The mean nearest-neighbour distance of ZrSiC2 (P6_3mc) is to be brought to 1.9570 Å, with a tolerance of 0.0005 Å, by varying the strain along [0001] under uniaxial stress. All values are obtained from PET-OMAD-S+D3(BJ) calculations in UPET. Only a limited set of settings is available for the calculations, namely -1, -0.5, 0, +0.5 and +1 %.

At -0.5 %, the calculation yields 1.9582 Å. It is known that stretching a crystal usually moves its atoms apart. With the current value too high, the setting is therefore moved to -1 %, and 1.9556 Å is obtained. Between -1 % and -0.5 %, which are neighbours among the available settings, the result passes through 1.9570 Å. Neither value is within the tolerance, however. The setting -0.5 % comes closest, giving 1.9582 Å. If a straight line is drawn between the two results, the target is met at about -0.73 %.